The target is a mean nearest-neighbour distance of 2.858 Å for Na2Se (antifluorite), with a tolerance of 0.003 Å. The pressure is varied, and each setting is calculated with LDA in VASP 6.6.1. Only the values 0, 0.5, 1 and 2 GPa can be sampled in the calculations.

We start at 0 GPa. The result is 2.876 Å. The last value was too high. It is known that pressure usually brings the atoms closer together. This points to 1 GPa as the next setting. The run gave 2.846 Å. From a straight line through the last two points, the target lies at about 0.60 GPa. The run at 0.5 GPa gives 2.860 Å. This meets the target of 2.858 Å within the tolerance. The search ends.

For reference, every run is listed below in the order it was made.

| pressure (GPa) | mean nearest-neighbour distance (Å) |
|---|---|
| 0 | 2.876 |
| 1 | 2.846 |
| 0.5 | 2.860 |